### Search among crystals that contain gallium for a specified effective electron mass

Target: an effective electron mass of 0.18 mₑ, within 0.02 mₑ, among 11 crystals that contain gallium. Each candidate is calculated in turn with RPBE in SIESTA. All geometries come from an earlier relaxation with PBEsol.

Below are the candidates with their minimum direct gap, obtained in earlier calculations.

| candidate | structure | minimum direct gap (eV) |
|---|---|---|
| ScGa3In2N6 | P3m1 | 0.9 |
| YAl2GaO6 | Pm | 2.3 |
| Al2Ga5As6P | R3m | 1.2 |
| ScGaBi2O6 | R3 | 3.2 |
| MgGaInO4 | R3m | 2.4 |
| AlGa2InO6 | R3 | 2.9 |
| YAl2GaN4 | P-42m | 2.7 |
| Al2GaBiO6 | Pm | 2.7 |
| Al4Ga4Sb3As5 | Pm | 0.4 |
| YAl2GaO6 | Cm | 3.4 |
| AlGaInN3 | Cm | 1.4 |

Guided by earlier results for crystals that contain gallium, where a larger minimum direct gap mostly came with a larger effective electron mass, the search picks candidates accordingly.

First up is Al2Ga5As6P, at 0.07 mₑ. That is too low, so a crystal with a larger minimum direct gap is next: AlGaInN3, with a minimum direct gap of 1.4 eV. It gives 0.18 mₑ. This is the crystal the search was looking for, so it ends here.